Problem: at which biaxial strain in the (001) plane does the minimum direct gap of BaAg2Se2 (I4/mmm) reach 0.73 eV, within 0.03 eV? Calculations with PBE in VASP answer this. Results can be obtained for -2, -1, 0, +1 and +2 %, and for no other settings.

At −2 %, the first run gives 0.82 eV. At the outermost setting the value was already too high. The remaining settings therefore all lie on one side, and −1 % comes next, giving 0.81 eV. Since the last step helped but fell short, 0 % comes next. It gives 0.68 eV. Neither −1 % nor 0 % gives a result within the tolerance, although the target of 0.73 eV lies between them and no setting exists in between. The nearer one is 0 %, which gives 0.68 eV. Interpolating linearly, the target would be reached at about −0.4 %.